We look among 16 crystals that contain antimony for one with a density of 8.1 g/cm³, within 0.2 g/cm³. The density is calculated with PBEsol in VASP, one candidate after another. Before the search begins, the mean atomic mass is known for all candidates. The values are listed below.

\begin{tabular}{lrr}
\hline
candidate & structure & mean atomic mass (u) \\
\hline
In2Ni3Sb2 & C2/m & 93 \\
AlGa4SbAs4 & R3m & 73 \\
AlGa5Sb6 & P31m & 92 \\
PtSb2 & Pa-3 & 146 \\
In8SbAs4P3 & R3m & 90 \\
BiSb3 & Fm-3m & 144 \\
In2BiSb & Pmm2 & 140 \\
SbI & NiAs type & 124 \\
Al3GaSb4 & P3m1 & 80 \\
Ge2Sb2Se5 & Cm & 87 \\
In12BiSb4AsP6 & Cm & 97 \\
SnSb2Te4 & I-4m2 & 125 \\
Al2In3Sb3As2 & R3m & 91 \\
ScSbO4 & I4\_1/amd & 38 \\
K3Sb & P6\_3/mmc & 60 \\
Sn3Sb2 & Pn-3m & 120 \\
\hline
\end{tabular}

To guide the choice, we rely on earlier results for crystals that contain antimony: in these, a higher mean atomic mass is mostly found together with a higher density.

We begin with ScSbO4, whose density comes out at 4.9 g/cm³. Since the value is too low, we choose Ge2Sb2Se5, which has a higher mean atomic mass of 87 u. The calculation yields 5.7 g/cm³. We are below the target, so a crystal with a higher mean atomic mass comes next. For SbI, with 124 u, the value is 7.0 g/cm³. This is too low, so the next candidate should have a higher mean atomic mass. We take In2BiSb, with a mean atomic mass of 140 u, and obtain 8.2 g/cm³. This is close enough to the target of 8.1 g/cm³, so this is the crystal we set out to find.